# Finding a crystal with a target density among crystals of space group P4/mmm that contain oxygen

The question is which of 16 crystals of space group P4/mmm that contain oxygen has a density of 7.860 g/cm³, within 0.100 g/cm³. The density is calculated for one candidate at a time with SevenNet-0 in SevenNet.

As a guide, the mean atomic mass of all candidates is listed here.

| candidate | mean atomic mass (u) |
|---|---|
| Sr2RuSnO6 | 49 |
| KLaTi2O6 | 37 |
| Ba2CoNiO5 | 52 |
| NbSnPb2O6 | 72 |
| Sr2TaFeO6 | 51 |
| Zr3HfO8 | 48 |
| Ca2TiCrO6 | 28 |
| Y2VCrO6 | 38 |
| LaYCr2O6 | 43 |
| TaClO2 | 62 |
| NaLaSn2O6 | 50 |
| Ba2TaRuO6 | 65 |
| LaLuSc2O6 | 50 |
| Sr2ZrTiO6 | 41 |
| BaSrNb2O6 | 51 |
| LiHf2BiO6 | 67 |

For crystals of space group P4/mmm that contain oxygen, earlier results show that those with a higher mean atomic mass mostly have a higher density. That helps decide which candidate to try next. For the first calculation I took Ba2CoNiO5. The result is 6.127 g/cm³. That is too low, so the next candidate should have a higher mean atomic mass: LiHf2BiO6, with 67 u. It gives 8.093 g/cm³. Drawing a straight line through the last two points, the target corresponds to a mean atomic mass near 65 u. The nearest remaining crystal is Ba2TaRuO6 (65 u), which gives 7.804 g/cm³. That does it: Ba2TaRuO6 gives 7.804 g/cm³, close enough to 7.860 g/cm³. The search took three runs.